Find, among 10 films with (100) faces that contain nitrogen, one with an ionisation energy of 6.716 eV within 0.060 eV. Each candidate is calculated in turn with HSE06@PBE in GPAW. Structures: relaxed with PBE before the calculations reported here. Start from band gap, known for each candidate from earlier calculations.

```
candidate        crystal structure                     film  band gap (eV)
Y2Si3N4O3(100)             P-42_1m                    7.6 Å            2.7
Al2GaInN4(100)                 I-4                    9.2 Å            1.4
Al5P4N(100)                   Imm2                    7.5 Å            2.3
Al2Ga3SbN6(100)                  –  10 Å, Sb at the surface            3.3
LiSiNO(100)                 Pca2_1                    7.9 Å            4.9
Al2GaAsN2(100)                P2_1                    5.2 Å            2.3
Ga4AsP2N(100)                    –    8 Å, N at the surface            2.1
GaAlN2(100)                 Pmn2_1                    6.3 Å            3.5
MgSiN2(100)                 Pna2_1                   10.6 Å            3.4
Si2CN4(100)                   Aea2                    5.5 Å            4.9
```

Use the trend found earlier for films with (100) faces that contain nitrogen: a larger band gap mostly means a higher ionisation energy.

We start with Ga4AsP2N(100): 5.844 eV. To bring the value up, we choose a larger band gap. GaAlN2(100) has 3.5 eV and gives 6.751 eV. Its value matches 6.716 eV within the tolerance, so this is the crystal looked for.